### The electron affinity of sheets that contain oxygen: locating a chosen value

One at a time, 8 sheets that contain oxygen are calculated with rev-vdW-DF2 in VASP 6.6.1 until one shows an electron affinity of 2.3 eV, within 0.1 eV. Earlier calculations provide the band gap for every candidate, as collected in the following table.

| candidate | form | band gap (eV) |
|---|---|---|
| Bi2S2O | single layer | 0.97 |
| LiH2NO3 | single layer | 2.51 |
| PbHClO | single layer | 3.40 |
| MgSnO2 | 3 layers | 1.27 |
| Hg2MoO4 | 2 layers | 1.99 |
| Cr3AlCl4O4 | single layer | 0.88 |
| AlHO2 | 2 layers | 4.09 |
| BiIO | 2 layers | 1.49 |

Since earlier results for sheets that contain oxygen show a larger band gap mostly going with a smaller electron affinity, the candidates are chosen accordingly. To begin with, MgSnO2 is calculated and yields 3.8 eV. Next, because the value is too high, comes PbHClO, whose band gap of 3.40 eV is larger. Its result is 2.7 eV. On a straight line through the two latest results, the target lies near a band gap of 4.17 eV. Among the remaining candidates, AlHO2 (4.09 eV) is closest and yields 1.7 eV. Taken together, the results so far and the rule guiding the search place the sought crystal at a band gap between 3.40 eV and 4.09 eV. None of the candidates not yet computed falls in that range, so the search closes after three runs without a match. The nearest value came from PbHClO, at 2.7 eV.